### Crystals that contain silicon screened for a given formation energy

Calculations with SevenNet-0 in SevenNet were run one candidate at a time to find which of 10 crystals that contain silicon had a formation energy of −0.3279 eV/atom, within 0.0800 eV/atom. For each candidate, the mean nearest-neighbour distance was available from previous calculations. These values are listed here.

| candidate | mean nearest-neighbour distance (Å) |
|---|---|
| ZrSi2N4 (I-42d) | 1.81 |
| HfTaSiC (R3m) | 2.35 |
| VWSi2 (Pmc2_1) | 2.45 |
| HfNbSi2O8 (I-4) | 1.75 |
| SiAs2O7 (P6_3/m) | 1.72 |
| Mg2SiGeSn2O10 (Cm) | 1.92 |
| SiGe8Sn (Cm) | 2.49 |
| Si2GeSn (R3m) | 2.48 |
| YSi (rock salt) | 2.92 |
| Ni2RuSi6 (P-3m1) | 2.36 |

For crystals that contain silicon, earlier results had shown that the mean nearest-neighbour distance and the formation energy mostly rose together, with a larger mean nearest-neighbour distance giving a higher formation energy. We relied on this when choosing.

1. We started with SiAs2O7, which gave −1.5567 eV/atom.
2. With the result too low, we chose Ni2RuSi6, whose mean nearest-neighbour distance of 2.36 Å was larger. Its calculation gave −0.4031 eV/atom.

That result matched −0.3279 eV/atom within the tolerance, so the search stopped after two runs.